To find a crystal among 10 crystals that contain selenium with a mean nearest-neighbour distance of 2.634 Å (within 0.006 Å), candidates were calculated one after another at the Stillinger-Weber level using LAMMPS.

Each candidate's mean atomic mass, known in advance, is listed below.

```
candidate       structure  mean atomic mass (u)
Zn3TeSe2             Imm2                 80.28
Zn2Cd3Hg3Se8         Cmm2                106.35
Zn4Cd4SeS7           P3m1                 63.41
Cd5HgSeS5            P3m1                 83.49
HgSe          zinc blende                139.78
ZnCd3Se2S2            R3m                 78.08
ZnCd2HgSe2S2          R3m                 89.11
Zn2Cd3TeSe4            Cm                 91.15
Hg6Te4SeS            C222                152.08
ZnCdTeSe       I2_12_12_1                 96.09
```

For crystals that contain selenium, earlier results indicate that the mean nearest-neighbour distance is mostly larger where the mean atomic mass is higher. We use this to guide the choice. For the first candidate, Zn3TeSe2, the calculation gives 2.494 Å. As the result is too low, HgSe was taken next because of its higher mean atomic mass, 139.78 u, and it gives 2.634 Å. HgSe reaches 2.634 Å and thus meets the target, after a total of two runs.